Here the goal is a mean nearest-neighbour distance of 2.4894 Å for Al4GaAs5 (R3m), within 0.0010 Å, and the setting to vary is strain along [0001] under uniaxial stress. All runs use PET-OMat-S in UPET. Keep in mind that calculations could only be done for -1.2, 0, +1.2 and +2.4 %.

The first run, at 0 %, gives 2.4829 Å. The value so far is too low. Since stretching a crystal usually moves its atoms apart, the next setting to try is +1.2 %, which gave 2.4866 Å.

Drawing a straight line through the last two points puts the target near +2.1 %. At +2.4 %, the closest setting available, the result is 2.4892 Å. Close enough: the result is within tolerance, and three runs were needed in total.